## Effect of share of Mg replaced by Zn on the mean nearest-neighbour distance of MgSiN2 (Pna2_1)

The aim is the share of Mg replaced by Zn giving MgSiN2 (Pna2_1) a mean nearest-neighbour distance of 1.8231 Å, within 0.0006 Å, found by PBEsol calculations in the unnamed code. Results are available solely for 0, 25, 50, 75 and 100 %.

The search starts at 100 %, with 1.8136 Å. A value below the target at the outermost setting leaves settings on one side only. The next, 50 %, yields 1.8203 Å. By a straight line through the two latest runs, the target lies at about 29 %, so 25 % is next, giving 1.8233 Å. This is within the tolerance of the target, and the search ends.